### Screening of crystals that contain nitrogen for a specified transverse speed of sound

We require a crystal, from 13 crystals that contain nitrogen, whose transverse speed of sound is 2.95 km/s (tolerance 0.09 km/s). Each candidate is calculated in turn with UPET at the PET-OMat-S level.

The following table gives the known mean atomic mass for every candidate.

```
candidate,mean atomic mass (u)
Hf8C5N (C222),107.28
NbVCN (Pmm2),42.47
Mg4VN4 (P-43m),22.69
Sn3N4 (P31c),58.88
ZrTiNb2N4 (R3m),47.62
VCrW2N4 (P2/m),65.83
YAl3Ga2N6 (Cm),32.78
Sc4AlN5 (I4/m),27.68
HfNb2Mo3N6 (P-62m),61.35
CrW4MoN6 (P1),80.61
ZrTi3CrN5 (Cm),35.69
GaInAsN (Pmm2),68.37
Zr2Ti2CN3 (R3m),41.53
```

Earlier results for crystals that contain nitrogen show that those with a higher mean atomic mass mostly have a lower transverse speed of sound. This guides the choice of candidates. GaInAsN was calculated first and gives 2.18 km/s. Next comes ZrTiNb2N4, chosen for its lower mean atomic mass of 47.62 u because the last result was too low, and it yields 3.97 km/s. The last two results, joined by a straight line, point to a mean atomic mass of about 59.44 u. Sn3N4, with 58.88 u, is the closest remaining candidate and gives 2.90 km/s. The result lies within tolerance of the target of 2.95 km/s, so the search closes with this crystal.